This section describes how I searched for the biaxial strain in the (0001) plane at which the volume per atom of AlFeBi2O6 (R3) equals 12.123 Å³ within 0.020 Å³, with calculations at the PBE level in VASP. Only -0.75, 0, +0.75 and +1.5 % can be used as settings.

I started at 0 %, which gives 12.270 Å³. At this point the result was too high. It is known that stretching a crystal usually gives it more volume, so the next run used -0.75 % and gave 12.136 Å³. That is close enough to the target of 12.123 Å³, and no further runs were needed.